Among 10 crystals of space group P3m1 that contain selenium, which one has a density equal to 4.64 g/cm³, to within 0.08 g/cm³? We answer this by calculating the density of candidates in turn, using LDA in SIESTA 5.4.2. The known mean atomic masses of the candidates are these.

| candidate | mean atomic mass (u) |
|---|---|
| Mg2Cd2TeSe3 | 79.7 |
| TaPt3Se7S | 112.6 |
| Al4TeSeS2 | 47.3 |
| Zn5Hg3SeS7 | 77.0 |
| TiNbSeS3 | 52.7 |
| Ga4In4Se5S3 | 76.8 |
| TiMoSeS3 | 53.2 |
| Mo4Se5S3 | 72.9 |
| Zn3Pb3Te5Se | 127.9 |
| Cd3Te2Se | 111.9 |

Previous results for crystals of space group P3m1 that contain selenium suggest that a higher mean atomic mass generally accompanies a higher density. The choice of candidate is guided by this. Take Zn3Pb3Te5Se first. Its calculated density is 6.33 g/cm³. The result is above the target. The next candidate should have a lower mean atomic mass, and Cd3Te2Se, at 111.9 u, gives 6.07 g/cm³. Too high, so a lower mean atomic mass is wanted. We take Mg2Cd2TeSe3 (79.7 u), which yields 4.65 g/cm³. With this result we have found the crystal sought, and the search ends.